### Search for the thickness of a film with (010) faces that gives SrW2O6 (C2/m) a target band gap

Target: a band gap of 2.58 eV for SrW2O6 (C2/m), within 0.07 eV, reached by adjusting the thickness of a film with (010) faces. Each run is an LDA calculation in SIESTA 5.4.2. Only the settings 4.4, 8.8, 13.2 and 17.6 Å can be used for runs.

At 8.8 Å, the first result is 1.47 eV. The value is too low, and the direction to go is not yet clear. A second run at 17.6 Å gives 1.23 eV.

The last change moved away from the target, so the other side is tried: at 4.4 Å, 2.57 eV is obtained. This is close enough to the target. The search was completed in three runs.

A summary of every run is given below, in the order of execution.

\begin{tabular}{lr}
\hline
thickness (Å) & band gap (eV) \\
\hline
8.8 & 1.47 \\
17.6 & 1.23 \\
4.4 & 2.57 \\
\hline
\end{tabular}